## Candidates from crystals that contain lutetium with a required maximum zone-centre phonon frequency without LO shift

The question here is which of 11 crystals that contain lutetium has a maximum zone-centre phonon frequency without LO shift of 196.60 cm⁻¹, within 20.00 cm⁻¹. The maximum zone-centre phonon frequency without LO shift is calculated one candidate at a time with r2SCAN in VASP 6.6.1.

Known values of the mean atomic mass for the candidates are collected in this table.

```
candidate              mean atomic mass (u)
LuNiBi (half-Heusler)                 147.5
LuS (rock salt)                       103.5
LuB2 (P6/mmm)                          65.5
LuTlO2 (R-3m)                         102.8
Lu2O3 (P-3m1)                          79.6
LuAlAu (half-Heusler)                 133.0
LuScIn2N4 (P2/m)                       63.2
LuNiP (half-Heusler)                   88.2
LaLuO3 (P3m1)                          72.4
LuIr (CsCl type)                      183.6
LuIn3 (Cu3Au type)                    129.9
```

Earlier results for crystals that contain lutetium show that those with a higher mean atomic mass mostly have a lower maximum zone-centre phonon frequency without LO shift. This guides the choice of the next candidate.

For LuB2, the first crystal calculated, the result is 684.64 cm⁻¹. This is too high, so a crystal with a higher mean atomic mass is next: LuNiBi, whose mean atomic mass is 147.5 u. It gives 176.62 cm⁻¹. This is the crystal that was looked for, so the search ends here.